Which strain along [111] under uniaxial stress brings the volume per atom of InP (zinc blende) to 25.01 Å³, give or take 0.03 Å³? The answer comes from Vashishta calculations in LAMMPS. The data set covers -2.4, -1.2, 0, +1.2 and +2.4 % and no intermediate settings.

First, at +1.2 %: 25.40 Å³. So far the result is too high, and stretching a crystal usually gives it more volume. This points to 0 % as the next setting. It gives 25.26 Å³. Drawing a straight line through the last two results puts the target near -2.1 %. The closest setting on offer, -2.4 %, gives 25.01 Å³. This is within the tolerance, so the search ends here.